Objective: the share of Mg replaced by Zn at which Mg2SiSnN4 (I-4) has a band gap of 2.87 eV, to within 0.03 eV. Method: HSE06@PBE as implemented in GPAW. Structural relaxation was performed with PBE before the property calculations. Calculations are available only at the following settings: 0, 25, 50, 75 and 100 %.

The search starts at 0 %, giving 3.23 eV. With the first result, obtained at the end of the range, exceeding the target, the remaining candidates all lie on one side. 25 % follows and yields 3.03 eV. A straight line through the last two runs reaches the target at about 45 %. The nearest available setting, 50 %, gives 2.88 eV. The target of 2.87 eV is thus reached within tolerance after three runs.